For NaN3 (C2/m), the pressure giving a mean nearest-neighbour distance of 1.468 Å within 0.001 Å is sought through PBEsol calculations in VASP 6.6.1. Within this study, simulations are restricted to 0, 1.5, 3, 4.5 and 6 GPa.

A first calculation at 0 GPa returns 1.506 Å. Physical reasoning sets the next step: pressure usually brings the atoms closer together. As the value is too high, the search continues at 3 GPa and obtains 1.479 Å. A straight line through the last two runs reaches the target near 4.2 GPa. The nearest available setting, 4.5 GPa, gives 1.472 Å. From a straight line through the two latest results, the target lies near 5.4 GPa. We use 6 GPa, the closest setting, and obtain 1.466 Å. Between the adjacent settings 4.5 GPa and 6 GPa, the results enclose the target of 1.468 Å. Neither lies within the tolerance, however. The best available setting is 6 GPa, giving 1.466 Å. A linear estimate puts the target at roughly 5.5 GPa.